# Finding the strain along [110] under uniaxial stress that gives Ge (diamond) the wanted volume per atom

The question here is at which strain along [110] under uniaxial stress the volume per atom of Ge (diamond) reaches 23.82 Å³, within 0.02 Å³. We answer it with PET-OMat-S calculations in UPET. Only a fixed set of settings is available for runs, namely -1, -0.5, 0, +0.5 and +1 %.

Our first run is at +0.5 %, with a result of 24.05 Å³. So far the result is too high. The physics helps here: stretching a crystal usually gives it more volume. Following that, we go to -0.5 %, which gives 23.90 Å³. The last two runs, joined by a straight line, point to about -1.03 %. So we take -1 %, the closest available setting, which gives 23.83 Å³. With that, the result is inside the tolerance and no further runs are needed.